### Finding the strain along [010] under uniaxial stress at which FeCo2NiB4 (Pm) reaches a chosen mean nearest-neighbour distance

This part asks at which strain along [010] under uniaxial stress the mean nearest-neighbour distance of FeCo2NiB4 (Pm) comes to 1.9459 Å, with a tolerance of 0.0005 Å. To answer this, calculations were run with PBEsol in VASP 6.6.1. Calculations can only be carried out at the following settings: -1, 0, +1 and +2 %.

The value at 0 %, the first setting tried, is 1.9492 Å.

Because stretching a crystal usually moves its atoms apart, and the value at this point is too high, it makes sense to move to -1 %. This run gave 1.9461 Å. This meets the target of 1.9459 Å within the tolerance, and the search ends.